### The maximum atomic spin moment of crystals that contain palladium: looking for a target value

The question in this section is which of 12 crystals that contain palladium has a maximum atomic spin moment of 2.0 μB, to within 0.1 μB. The maximum atomic spin moment was calculated one candidate at a time with TPSS in VASP 6.6.1. All structures had first been relaxed with PBEsol, and these relaxed structures were then used for the calculations.

Earlier calculations give the density of states near the Fermi level for every candidate, as shown in the following table.

```
candidate	structure	DOS within 0.2 eV of the Fermi level (states/eV per atom)
CoNi2Pd	P-6m2	1.20
NiPd	R-3m	1.33
FePd3	Cu3Au type	0.83
MnNiPdPt	Pmmm	0.79
Fe2CoPd	Cmmm	0.82
NiPd	P-3m1	1.80
MnFeNi3Pd3	P-4m2	0.65
Fe2Pd3Pt3	P4mm	0.94
Fe3Pd2	I4/mmm	0.65
FeCoNiPd	Pmmm	0.53
Ni3Pd	Pmmm	1.48
FePd	NiAs type	0.77
```

Among crystals that contain palladium, previous results show that the maximum atomic spin moment is mostly smaller where the density of states near the Fermi level is higher, so the choice was guided by the density of states near the Fermi level. The search started with NiPd (P-3m1), giving a maximum atomic spin moment of 0.8 μB. Since the result is too low, I moved to NiPd (R-3m), whose density of states near the Fermi level is lower at 1.33 states/eV per atom, and this gives 0.8 μB. The value is below the target, so the next candidate has a lower density of states near the Fermi level. This is Fe2Pd3Pt3 (0.94 states/eV per atom), which gives 3.2 μB. A linear estimate based on the last two results suggests a density of states near the Fermi level of about 1.14 states/eV per atom. Of the remaining crystals, CoNi2Pd (1.20 states/eV per atom) lies nearest to this, and its result is 1.8 μB. The closest result obtained was 1.8 μB, for CoNi2Pd. According to the trend in the results and the guiding rule, a density of states near the Fermi level between 0.94 states/eV per atom and 1.20 states/eV per atom would be needed, but no candidate left to try had a value in that range, and so the search was brought to an end at this point.